Searching crystals that contain tin for a target mean nearest-neighbour distance

This search looks for a mean nearest-neighbour distance of 2.902 Å, within 0.030 Å, among 13 crystals that contain tin. Each candidate is calculated in turn with r2SCAN in the unnamed plane-wave code.

The mean atomic mass is already known for every candidate, as listed below.

| candidate | structure | mean atomic mass (u) |
|---|---|---|
| LiSnPb | P6_3/mmc | 110.9 |
| Si3Ge4Sn2C | Cm | 62.4 |
| Sc2Sn2O7 | C2/m | 39.9 |
| AgSn2 | fluorite | 115.1 |
| Si11Sn | P3m1 | 35.6 |
| CdSnTeSe | P3m1 | 109.4 |
| AuSn4 | Ccce | 134.4 |
| Fe2CoSn | F-43m | 72.3 |
| BaSn3 | Cu3Au type | 123.4 |
| SrSnS3 | Pnma | 60.5 |
| BeAu2SnS4 | I-4 | 81.2 |
| SnPb3Te2Se2 | R3m | 144.2 |
| CuAuSn2 | P-3m1 | 124.5 |

In earlier results for crystals that contain tin, a higher mean atomic mass usually accompanies a larger mean nearest-neighbour distance. Candidates are chosen with this in mind.

The first candidate is CuAuSn2. Its mean nearest-neighbour distance comes out as 2.683 Å. The value lies below the target, so we move to a higher mean atomic mass. SnPb3Te2Se2 has 144.2 u and gives 3.098 Å. By a linear estimate, the target corresponds to a mean atomic mass of about 134.9 u. AuSn4, at 134.4 u, is the nearest remaining choice. It yields 2.891 Å. It matches 2.902 Å within the tolerance. The search ends after three runs.